Tuning the mean nearest-neighbour distance of HfO2 (Pca2_1) through the biaxial strain in the (001) plane

Calculations with PBEsol in VASP 6.6.1 are used to find the biaxial strain in the (001) plane at which HfO2 (Pca2_1) has a mean nearest-neighbour distance of 2.0690 Å, to within 0.0010 Å. The choice is limited to -1.5, 0, +1.5 and +3 %, because runs were possible only at these settings.

We start at 0 %, which gives 2.0540 Å. Up to this point the value was too low. It is known that stretching a crystal usually moves its atoms apart, so the search moved to +3 % and obtained 2.0696 Å.

This is within the tolerance, so the search ended after two runs. If the runs are interpolated, the setting for exactly 2.0690 Å is about +2.88 %.